The pressure required for a chosen band gap in AlInAs2 (P-4m2)

At which pressure does the band gap of AlInAs2 (P-4m2) come to 0.943 eV, to within 0.009 eV? We answer this question with PBEsol+D3 calculations in GPAW. Only the settings 0, 0.5, 1 and 2 GPa may be used for runs. Intermediate values are not accessible.

Starting at 0 GPa, we obtain 0.770 eV. The first run was placed at one end of the range of settings, and its result came out too low. Only settings on one side are left to try, so the search moves to 1 GPa, which gives 0.859 eV. Drawing a straight line through the two most recent points, we expect the target at roughly 1.94 GPa. The closest setting we can use is 2 GPa. It gives 0.944 eV. This value is close enough to 0.943 eV, and the search is complete after three runs.